## A search over the biaxial strain in the (001) plane for a wanted minimum direct gap of ZrHfGe2O8 (I-4)

The question here is which biaxial strain in the (001) plane gives ZrHfGe2O8 (I-4) a minimum direct gap of 3.856 eV, to within 0.030 eV. Calculations with PBE, run in GPAW, are used to answer it. We can perform runs at -2, -1, 0, +1 and +2 %, but at no other settings.

Starting at 0 %, the result is 4.035 eV. Since the result is too high and the direction of change is not yet known, a second setting, -2 %, is tested. It gives 4.370 eV.

Assuming a straight-line dependence through the last two runs, the target would be met at about +1.1 %. At +1 %, the nearest available setting, the result is 3.859 eV. The deviation from the target is now within the tolerance. The search therefore ends after three runs.